In this protocol the transverse speed of sound of 13 crystals that contain cobalt is calculated one crystal after the other with MACE-MPA-0 in MACE until one of them reaches 2.863 km/s within 0.040 km/s.

The candidates are listed below together with their mean atomic mass, which is known beforehand.

```
candidate	structure	mean atomic mass (u)
Fe3CoNi4Pd4	Pmm2	73.9
MnFeCoPt	P4mm	91.2
TaCo2Cu	P3m1	90.6
CoPt3Si3Ge	Pm	100.1
Co2CuW	P3m1	91.3
Co2Pt5IrSi8	Cm	94.4
Mn4FeCoGe2	P-4m2	60.0
MnCo3	P-6m2	57.9
NbAlCo2	P4/mmm	59.4
Co2Cu3Ag	Pm	69.4
Ga12CoIr3	Amm2	92.0
CdCoO2	P4/mmm	50.8
Ti4CoNi3Si4	Pm	44.9
```

Among crystals that contain cobalt, a higher mean atomic mass has in earlier results mostly gone together with a lower transverse speed of sound. The search uses this to decide which candidate to try.

1. As the first candidate we take Co2CuW. Its transverse speed of sound comes out at 2.285 km/s.
2. The result is below the target, so we continue with Co2Cu3Ag, a candidate with a lower mean atomic mass (69.4 u), and obtain 2.334 km/s.
3. Since the result lies below the target, we turn to a crystal with a lower mean atomic mass, namely Ti4CoNi3Si4 at 44.9 u. It gives 3.867 km/s.
4. The straight line through the last two results hits the target near 60.9 u in mean atomic mass. Of the crystals left, Mn4FeCoGe2 is nearest, with 60.0 u. It comes out at 3.067 km/s.

In total, four runs were carried out, and the search ends without locating the wanted crystal. From the trend in the results and the guiding rule, its mean atomic mass ought to lie between 60.0 u and 69.4 u, but the remaining candidates all fall outside this window. The nearest value found belongs to Mn4FeCoGe2 and amounts to 3.067 km/s.